## Finding the pressure that gives SbI3 (R-3) a chosen mean nearest-neighbour distance

We want to find the pressure at which SbI3 (R-3) has a mean nearest-neighbour distance of 2.91 Å, give or take 0.01 Å. To get there we run PET-MAD-S 1.6+D3(BJ) calculations in UPET 0.3.1. Keep in mind that runs are possible only at 0, 2, 4 and 8 GPa, and at no other setting.

We begin at 0 GPa, which gives 3.00 Å. The result is too high. It helps to recall that pressure usually brings the atoms closer together. Following that, we try 2 GPa, which gives 2.98 Å. Putting a straight line through the last two results puts the target at roughly 9.0 GPa. The closest setting is 8 GPa, and there we get 2.91 Å. That is within the tolerance of the target, so the search ends here.